The pressure at which BaSe (rock salt) reaches the wanted mean nearest-neighbour distance

Our aim was to tune the pressure until the mean nearest-neighbour distance of BaSe (rock salt) came within 0.0020 Å of 3.2535 Å. All runs were done in Quantum ESPRESSO 7.5 with PBEsol. The calculations could be done at 0, 0.5, 1 and 2 GPa only.

The first run, at 0 GPa, gives 3.2790 Å.

Our current value is too high. From physics we expect that pressure usually brings the atoms closer together. Following that, we chose 0.5 GPa, and it gave 3.2659 Å.

The linear estimate from the last two runs is about 0.97 GPa. We used 1 GPa, the nearest available setting, which gives 3.2535 Å.

That lies within the tolerance of the target, so no more runs are needed.